This search concerned the biaxial strain in the (010) plane needed for ScAlIn2O6 (Cm) to reach a volume per atom of 11.71 Å³, within 0.03 Å³. The volume per atom was calculated with LDA, using the unnamed plane-wave code. Runs could be performed only at -2, -1, 0, +1 and +2 %.

The first value obtained, at 0 %, was 11.40 Å³. The value so far was too low. Since stretching a crystal usually gives it more volume, the next run used +1 %, which gave 11.56 Å³.

A linear estimate from the last two runs put the target at about +1.9 %, so the next run was made at the nearest available setting, +2 %. It gave 11.71 Å³. This met the target within the tolerance, which concluded the search.